Lattice parameter c across crystals of space group Amm2

Question: which of 10 crystals of space group Amm2 has a lattice parameter c of 8.17 Å, within 0.10 Å? We calculate the lattice parameter c one candidate at a time, using PBEsol+D3 in SIESTA 5.4.2.

We list the mean atomic mass of each candidate, which is already known.

| candidate | mean atomic mass (u) |
|---|---|
| AlGa3As2P2 | 56 |
| MgSn3O4 | 56 |
| In4SbAs3 | 101 |
| AlGa3Sb2P2 | 68 |
| SnH5CI3N2 | 45 |
| Mg3CdO4 | 31 |
| AlGa3Bi2P2 | 90 |
| Ga2In2SbP3 | 73 |
| NaLiMg2F6 | 19 |
| SnH5CBr3N2 | 34 |

For crystals of space group Amm2, earlier results link mean atomic mass and lattice parameter c. A higher mean atomic mass usually means a larger lattice parameter c. The choice follows that link.

First up is In4SbAs3, with a lattice parameter c of 12.38 Å.

The result is above the target. The next candidate should have a lower mean atomic mass. We take Mg3CdO4, whose mean atomic mass is 31 u, and get 8.20 Å.

This crystal matches the target within the tolerance. The search is done.